Our goal: tune the biaxial strain in the (001) plane until the density of ZnO (zinc blende) comes to 5.61 g/cm³, to within 0.01 g/cm³. Each run is a PET-OMat-S+D3(BJ) calculation done in UPET 0.3.1. Keep in mind that runs are possible only at -1.2, 0, +1.2 and +2.4 %, and at no other setting.

First we try 0 %. The result is 5.57 g/cm³. The value so far is too low. We know that stretching a crystal usually lowers its density, so the next setting should be on the side this points to. That is −1.2 %, and it gives 5.61 g/cm³. This result is close enough to the target of 5.61 g/cm³, which ends the search.